Search over strain along [100] under uniaxial stress for a chosen uniaxial stress of Sr4Ti3O10 (I4/mmm)

This search sought the strain along [100] under uniaxial stress giving Sr4Ti3O10 (I4/mmm) a uniaxial stress of 4.0 GPa, within 0.4 GPa. All runs used PBEsol with VASP 6.6.1. Runs were possible only at -1.6, -0.8, +0.8 and +1.6 %.

A first calculation at -1.6 % returned -4.6 GPa. The last value came out too low. As more stretching needs more tensile stress, the appropriate side was clear, and +0.8 % produced 2.0 GPa. A straight line through the two latest runs gave about +1.53 % for the target, so the next run was at +1.6 %, the closest available. It gave 3.9 GPa. This was within the tolerance, and the search for 4.0 GPa ended after three runs.